At which strain along [001] under uniaxial stress does the net spin moment per atom of Fe2NiRu (P4/mmm) come to 1.37 μB, within 0.01 μB? The question is addressed by calculations with RPBE, carried out in the unnamed code. The geometries come from an earlier relaxation with PBEsol. Because the runs were restricted to 0, +1, +2 and +3 %, intermediate settings are not considered here.

Starting at 0 %, the calculation returns 1.32 μB.

Because the opening run at the extreme end of the range already produced a value below the target, the search could move in one direction only. At +2 % the result was 1.38 μB. In total two runs were needed, as this result falls within the tolerance.